The mean nearest-neighbour distance of MnBe2 (P6_3/mmc) depends on the biaxial strain in the (0001) plane, and PET-MAD-S 1.6 runs in UPET 0.3.1 are used to find where it reaches 2.139 Å, within 0.001 Å. The set of permitted settings is limited to -0.8, 0, +0.8 and +1.6 %.

A first calculation at +1.6 % gives 2.161 Å. The current value is too high. Since stretching a crystal usually moves its atoms apart, the next run uses +0.8 %, which gives 2.153 Å. The linear estimate from the last two runs is about -0.60 %. The run at -0.8 %, the closest available setting, gives 2.138 Å. This is within the tolerance of the target, and the search ends after three runs.